**Search over biaxial strain in the (0001) plane for a target Fermi velocity of CaAlSi (P-6m2)**

Calculations with r2SCAN in GPAW were used to find at which biaxial strain in the (0001) plane the Fermi velocity of CaAlSi (P-6m2) came to 6.99 ×10⁵ m/s, within 0.01 ×10⁵ m/s. The settings open to the runs were limited to 0, +0.5, +1 and +1.5 %.

The search began at 0 %, which gave 6.79 ×10⁵ m/s. Because the first run had already used an extreme setting and its value was too low, the search could only move in one direction. The next run used +1 %, which gave 6.93 ×10⁵ m/s. From the last two runs, a linear estimate placed the target near +1.43 %. The closest setting that could be used was +1.5 %, where the value was 6.99 ×10⁵ m/s. Since this lay within the tolerance, the search was complete.

The following table records every run described above, in order of execution.

| strain (%) | mean Fermi velocity (×10⁵ m/s) |
|---|---|
| 0 | 6.79 |
| 1 | 6.93 |
| 1.5 | 6.99 |